Which biaxial strain in its plane gives ZrHfS4 (single layer) the wanted mean nearest-neighbour distance

Aim: find the biaxial strain in its plane at which ZrHfS4 (single layer) has a mean nearest-neighbour distance of 2.544 Å, within 0.002 Å. Calculations with PBEsol in VASP. Only the following settings are open for runs: 0, +1.5, +3 and +6 %.

Run 1, at 0 %, gives 2.532 Å. So far the value is too low. The next run uses +3 %, chosen because stretching a crystal usually moves its atoms apart. It gives 2.554 Å.

From a linear estimate through the last two points, the target lies at about +1.6 %. The nearest setting available is +1.5 %, which gives 2.543 Å. That meets the target 2.544 Å within tolerance. Search stopped after three runs.